Crystal selection by minimum direct gap among crystals of space group R3m

The question is which of 13 crystals of space group R3m has a minimum direct gap equal to 1.19 eV to within 0.10 eV. Candidates are calculated one after another with LDA (VWN), using FLEUR. Structures used in these calculations had been relaxed with PBEsol.

Known values of mean atomic mass for all candidates:

\begin{tabular}{lr}
\hline
candidate & mean atomic mass (u) \\
\hline
Ge4TeSe3 & 81.88 \\
Tl3AsSe3 & 132.14 \\
Y2ScInN4 & 49.20 \\
Y2GaInN4 & 52.30 \\
GaBN2 & 27.14 \\
BaSrHf2O6 & 67.79 \\
BaSrTi2O6 & 41.67 \\
Zn2SeS & 60.45 \\
SiC & 20.05 \\
GaInAsP & 72.61 \\
MgZnTe2 & 86.22 \\
Ga2AsP & 61.34 \\
ZnGaPS & 49.53 \\
\hline
\end{tabular}

In earlier results for crystals of space group R3m, crystals with a higher mean atomic mass mostly had a smaller minimum direct gap, and this is used to direct the search.

Run 1, Y2ScInN4: 1.41 eV. The value is too high. Y2GaInN4, with its higher mean atomic mass of 52.30 u, is calculated next and yields 1.14 eV. This crystal is the one sought, and the search ends.